We want to find the thickness of a film with (110) faces that brings the minimum direct gap of HgTe (zinc blende) to 0.44 eV, within 0.02 eV. The minimum direct gap is calculated with PBEsol, using GPAW with local orbitals. Calculations can be run only at the following settings: 6.9, 9.2, 11.5 and 13.8 Å.

A first run at 6.9 Å gives 0.81 eV.

The starting setting sat at the edge of what is available, and the value it produced is too high. That leaves only settings on one side. Running 11.5 Å next gives 0.43 eV.

This meets the tolerance, and no further runs are needed.